## Matching a required substitution energy across silicon-doped crystals

Using LDA in GPAW, we calculated the substitution energy for one candidate at a time in order to find which of 9 silicon-doped crystals reaches 0.8 eV within 0.1 eV. Earlier calculations provide the change in volume per atom of each candidate. These are collected in the following table.

| candidate | crystal structure | defect | change in volume (%) |
|---|---|---|---|
| AlGaIn4As6 | P3m1 | Si-doped, cell of 36 atoms | -1.0 |
| C | diamond | Si-doped, cell of 54 atoms | 3.1 |
| AlCuSe2 | I-42d | Si-doped, cell of 32 atoms | 0.5 |
| AlIn2AsP2 | P3m1 | Si-doped, cell of 24 atoms | -0.5 |
| BaAl4 | I4/mmm | Si-doped, +1.5% biaxial strain in the (001) plane, cell of 25 atoms | -1.2 |
| YTi2Ga4 | I4/mmm | Si-doped, cell of 28 atoms | -0.5 |
| Al4GaP5 | I-4 | Si-doped, cell of 30 atoms | 0.9 |
| BAs | P6_3/mmc | Si-doped, cell of 48 atoms | -1.3 |
| GaP | zinc blende | Si-doped, cell of 32 atoms | 0.5 |

Earlier data for silicon-doped crystals suggest that the change in volume per atom and the substitution energy vary together: where the change in volume per atom is larger, the substitution energy is mostly higher as well. The choice of candidates followed this pattern.

Si-doped AlIn2AsP2 was calculated first, with a substitution energy of 1.3 eV.

With the result above the target, the search moved to Si-doped AlGaIn4As6, whose change in volume per atom is smaller at -1.0 %, and obtained 0.8 eV.

As the value lies within the tolerance, this is the crystal sought, found after two runs.